The question is at which strain along [0001] under uniaxial stress the mean nearest-neighbour distance of SiC (R3m) reaches 1.881 Å, to within 0.001 Å. Calculations with LAMMPS at the Tersoff level are used to answer it. Calculations are, however, available only at 0, +1.2, +2.4 and +3.6 %, so the answer must be drawn from these settings alone.

At 0 %, the calculation yields 1.871 Å. It is known that stretching a crystal usually moves its atoms apart. As the result obtained so far is too low, the search moves accordingly to +1.2 %, where the value is 1.874 Å. On a linear estimate, the target should be met at approximately +4.0 %. The closest setting on offer is +3.6 %, and there the result is 1.881 Å. The result lies within the tolerance, so no further runs are needed.